# Dependence of the maximum atomic spin moment of CoNi3B2 (Fmm2) on biaxial strain in the (001) plane

Sought: the biaxial strain in the (001) plane that gives CoNi3B2 (Fmm2) a maximum atomic spin moment of 0.66 μB ± 0.01 μB. Method: PBE. Program: VASP. Calculations are available only at -0.75, 0, +0.75 and +1.5 %.

Run 1: +0.75 %, result 0.74 μB. The value exceeds the target. One run does not show which way to go, so the next is at -0.75 %, giving 0.65 μB. This satisfies the tolerance for the target value 0.66 μB, and the search ends after two runs.